## Adjusting the share of In replaced by Al to obtain a target lattice parameter a for GaInP2 (Cm)

Calculations with PBEsol in Quantum ESPRESSO 7.5 were used to establish the share of In replaced by Al at which GaInP2 (Cm) attained a lattice parameter a of 12.929 Å, with a tolerance of 0.020 Å. The grid of settings comprised 0, 33.3, 66.7 and 100 % only.

Starting at 33.3 %, we obtained 13.101 Å. A second run was needed to determine the direction, because the value was too high. At 0 % it gave 13.253 Å.

The straight line through the previous two runs crossed the target at about 71 %. At 66.7 %, the setting nearest to this, the value was 12.936 Å. This lay close enough to the target of 12.929 Å, and the search stopped after three runs.

The following table summarizes every run carried out for this section, in chronological order.

```
share replaced (%)   a (Å)
33.3                13.101
0                   13.253
66.7                12.936
```